To find which of 13 crystals that contain aluminium reaches a formation energy of −2.9995 eV/atom within 0.1000 eV/atom, calculations with SevenNet-l3i5 in SevenNet are made candidate by candidate.

The volume per atom of each candidate is known from earlier calculations and is listed below.

```
candidate        structure  volume per atom (Å³)
AlNi3           Cu3Au type                 11.25
AlGa2SbAs2          Pmn2_1                 25.71
AlInCu3O6              R3m                 11.70
TiAl9Ni2Pt3             R3                 15.81
AlCuSnAs2             Pmmm                 23.98
Sc4Al3GaIn2N10          Cm                 10.76
Sr3CaAl6O13            R3m                 16.29
Al2GaInN4               Pm                 12.14
Zr2TiAl               R-3m                 19.92
Al2GaInSbAs3            P1                 26.87
ScAl2InO6           P2_1/c                 11.28
AlCu2Ir               Cmmm                 13.40
YTiAl2O6               R32                  9.94
```

For crystals that contain aluminium, earlier results indicate that the formation energy is mostly higher where the volume per atom is larger. The search uses this as a guide.

To begin with, TiAl9Ni2Pt3 is calculated and yields −0.7337 eV/atom. Since the result is too high, the next candidate has a smaller volume per atom. This is YTiAl2O6, at 9.94 Å³, and it gives −2.9644 eV/atom. The crystal thus meets the target within the tolerance, and the search ended.